The question is which of 10 films that contain arsenic reaches an electron affinity of 4.54 eV, within 0.05 eV. Candidates are calculated one after another using PBE in SIESTA 5.4.2. Relaxation was done separately, with PBEsol, ahead of these calculations. From earlier calculations, band gap for each candidate is as follows.

| candidate | crystal structure | film | band gap (eV) |
|---|---|---|---|
| In2SbAs(11-20) | R3m | 8.9 Å | 0.879 |
| Hg2AsI(11-20) | R3m | 4.5 Å | 2.473 |
| Li2AlCuAs2(11-20) | R3m | 8.3 Å | 0.539 |
| AlIn4As2P3(11-20) | R3m | 6.2 Å | 0.590 |
| GaInAs2(010) | Cm | 6.2 Å | 0.366 |
| In3As2P(11-20) | P3m1 | 6.4 Å | 0.511 |
| Ga4InAs2P3(11-20) | R3m | 4.0 Å | 1.779 |
| Al6SbAs3P2(010) | Cm | 12.1 Å | 0.706 |
| Ga3InAs4(010) | Cm | 8.2 Å | 1.494 |
| Mg2As2O7(110) | C2/m | 10.2 Å | 3.402 |

For films that contain arsenic, earlier calculations found a smaller electron affinity mostly where the band gap is larger. The next candidate is picked on that basis.

First candidate: Hg2AsI(11-20), with an electron affinity of 2.94 eV. That is below the target, so the next candidate should have a smaller band gap: GaInAs2(010), whose band gap is 0.366 eV. It gives 4.51 eV. That matches the target of 4.54 eV within the tolerance. Search done after two runs.